Objective: the biaxial strain in the (001) plane at which Rb2SnBr6 (Fm-3m) has a minimum direct gap of 2.73 eV, to within 0.01 eV. Method: GLLB-SC as implemented in GPAW 26.7.0. The calculations used structures relaxed at the r2SCAN level. Calculations are available only at the following settings: -2.25, -1.5, -0.75 and 0 %.

The first run, at 0 %, gives 2.81 eV. An extreme setting was tried first. Its result was too high, which leaves only the settings on one side of it. Of these, −1.5 % is run next and gives 2.64 eV. From a straight line through the last two runs, the target lies at about −0.71 %. The run at −0.75 %, the closest available setting, gives 2.73 eV. This meets the target of 2.73 eV within tolerance, and the search stops.